## Finding the strain along [111] under uniaxial stress at which Si4GeC3 (P-43m) reaches a set uniaxial stress

Question: which strain along [111] under uniaxial stress gives Si4GeC3 (P-43m) a uniaxial stress of 6.36 GPa, within 0.60 GPa? It is answered by runs with PW91 in SIESTA 5.4.2. Results can be obtained for -2, -1, +1 and +2 %, and for no other settings.

Starting at +1 %, the result is 3.08 GPa. So far the result is too low, and more stretching needs more tensile stress. This points to +2 % as the next setting. It gives 6.01 GPa. This is within the tolerance, so the search ends here.